Target: a band gap of 3.157 eV (tolerance 0.020 eV) for SnSiO4 (I4_1md), to be reached by adjusting the biaxial strain in the (001) plane. Method r2SCAN, code VASP. Only the settings -2.4, -1.2, 0, +1.2 and +2.4 % are available for runs.

The first run, at 0 %, gives 3.262 eV. The value is too high, and a single point gives no direction. A second run at +2.4 % gives 3.083 eV.

The last two results, joined by a straight line, reach the target at about +1.4 %. At +1.2 %, the nearest available setting, the result is 3.167 eV. This matches the target within tolerance. Three runs in total.